# How share of S replaced by Se controls the volume per atom of PbS (rock salt)

We look for the share of S replaced by Se that gives PbS (rock salt) a volume per atom of 26.08 Å³, to within 0.10 Å³. Each run is a PBEsol calculation in VASP. The choice of settings is fixed. Calculations can be done at 0, 25, 50, 75 and 100 %, and at no other values.

At 0 %, the first run gives 25.77 Å³. Because the first run sat at the end of the range and came out too low, only one side can be searched. 25 % is tried next. It yields 26.48 Å³. So no available setting works. The neighbours 0 % and 25 % bracket 26.08 Å³, but both results fall outside the tolerance. 0 % is closest, with 25.77 Å³. A straight line through the two results meets the target at roughly 11 %.